I searched for the strain along [010] under uniaxial stress at which the density of NaLaZr2O6 (Imm2) comes to 5.41 g/cm³, with a tolerance of 0.01 g/cm³, running PBEsol in VASP. The only settings I can do runs at are -1, 0, +1 and +2 %.

First I tried 0 %. That gives 5.47 g/cm³. The current value is too high. I went to +1 % because stretching a crystal usually lowers its density, and that run returned 5.44 g/cm³.

From a linear estimate on the last two runs, the target should be at about +2.0 %. I went with +2 %, the nearest option, and it gives 5.41 g/cm³. That falls inside the tolerance, and the search took three runs in total.